The task is to find which of 9 crystals of space group Amm2 has a density of 3.38 g/cm³, to within 0.08 g/cm³. Calculations with GFN1-xTB in tblite 0.8.0 give the density of one candidate at a time.

The table below lists the mean atomic mass of each candidate, which is already known.

```
candidate,mean atomic mass (u)
HfSi3C4,38.8
B6SbN5,21.4
In4As3P,89.4
Al4BiP3,51.2
In3TlAs3P,100.6
In4SbAs2P,95.2
In8As5P3,86.6
Ga4As3P,66.8
Al4As3P,45.5
```

For crystals of space group Amm2, earlier results link a higher mean atomic mass to a higher density in most cases, and the search relies on this link. The first candidate is HfSi3C4, and its density is 5.18 g/cm³. The value lies above the target, and B6SbN5, with a lower mean atomic mass of 21.4 u, comes next. The calculation yields 3.42 g/cm³. This crystal is the one the search looks for, so the search ends.